The pressure at which SrMnSn (P4/nmm) reaches a given mean nearest-neighbour distance

For SrMnSn (P4/nmm), which pressure gives a mean nearest-neighbour distance of 3.0486 Å, within 0.0020 Å? Each run is a GAM calculation in VASP 6.6.1. Runs can be made only at 0, 0.5, 1, 1.5 and 2 GPa. Settings in between cannot be run.

A first calculation at 0 GPa yields 3.0930 Å. Because pressure usually brings the atoms closer together and the current value is too high, the next setting to try is 1 GPa. This yields 3.0698 Å. Draw a straight line through the last two results. It meets the target at roughly 1.91 GPa. Next run: 2 GPa, giving 3.0486 Å. The tolerance is met. The search stops here.